How I found the biaxial strain in the (100) plane for a chosen volume per atom in Mg5In2 (C2/m)

At what biaxial strain in the (100) plane does Mg5In2 (C2/m) reach a volume per atom of 23.39 Å³, within 0.04 Å³? I worked it out with PBEsol calculations in VASP. Keep in mind that I can only compute at 0, +1, +2 and +3 %.

I started at 0 % and got 22.65 Å³. The current value is too low. I went to +1 % because stretching a crystal usually gives it more volume, and that run returned 22.90 Å³. A linear estimate from the last two runs gives roughly +3.0 %, so the next run was at +3 %, the closest I can do, with 23.40 Å³. That is within the tolerance, so I stopped there.

Here are all the runs I just described, in the order I made them:

```
strain (%)	volume per atom (Å³)
0	22.65
1	22.90
3	23.40
```